# Which of the crystals of three elements has the formation energy we want

Here we have 15 crystals of three elements, and we want the one whose formation energy is -1.1567 eV/atom, give or take 0.0800 eV/atom. The formation energy of each candidate gets calculated with PBE in VASP, one after the other. The table gives the mean atomic mass for all the candidates, known beforehand.

```
candidate,structure,mean atomic mass (u)
In3Ag4Sn,Pmm2,111.83
In2AsP,P-4m2,83.88
CrCdF4,I4/mcm,40.07
LuYSn6,P4/mmm,122.02
SrCu2O2,I4_1/amd,49.34
Mg4CdTe5,R3m,84.76
TaNb5N6,Cm,60.79
InPt6P,P4/mmm,164.53
La10MnGa3,P6_3/mmc,118.09
ZrMn4P2,P4_2/mnm,53.27
Li2MgI4,P-42m,77.97
ZrCS,C2/m,45.10
AlPO4,C222_1,20.33
NiPdSn2,P-3m1,100.63
ScIn2N3,Cmc2_1,52.77
```

So for crystals of three elements, earlier results say the mean atomic mass and the formation energy mostly rise together. A higher mean atomic mass tends to mean a higher formation energy, and we pick on that basis.

Our first calculation is for LuYSn6, which comes to -0.3812 eV/atom.

The result exceeds the target, and the search turns to a lower mean atomic mass. The choice is In2AsP, at 83.88 u, which yields -0.2294 eV/atom.

Here the rule of thumb fails, since In2AsP ends up further from the target, so something besides the mean atomic mass plays a part. Since the last result is too high, CrCdF4 is chosen next for its lower mean atomic mass of 40.07 u. The calculation gives -2.2099 eV/atom.

Drawing a straight line through these two points, the target falls near a mean atomic mass of 63.37 u. Closest among the remaining crystals is TaNb5N6 (60.79 u), which gives -1.1396 eV/atom.

So the search is over, since this crystal is the one being looked for.